At which thickness of a film with (110) faces does the surface energy of ScAlN2 (P4/mmm) come to 1.222 J/m², within 0.004 J/m²? We find out with PBEsol in VASP. The runs exist for 4.3, 6.4, 8.6 and 10.7 Å, and for no other settings.

We begin with 6.4 Å. This gives 1.188 J/m². The result lies too low. A single run cannot show the trend. We test 4.3 Å and get 1.221 J/m². That is close enough to 1.222 J/m², and we stop here after two runs.